Search over the biaxial strain in the (010) plane for a specified density in In4Te2SeS (Fmm2)

This workflow searches for the biaxial strain in the (010) plane that brings the density of In4Te2SeS (Fmm2) to 6.06 g/cm³ (tolerance 0.02 g/cm³). Each run is a PBEsol calculation in VASP. No intermediate settings are available, as runs are limited to -1, 0, +1 and +2 %.

The search begins with a run at 0 %. The result is 6.03 g/cm³. At this point the result is too low. It is known that stretching a crystal usually lowers its density, so the search moves to -1 %, obtaining 6.11 g/cm³. Between -1 % and 0 %, which are neighbours among the available settings, the result passes through 6.06 g/cm³ without either run landing within the tolerance. The closest result is 6.03 g/cm³, from 0 %. Interpolating linearly gives an estimate of about -0.4 %.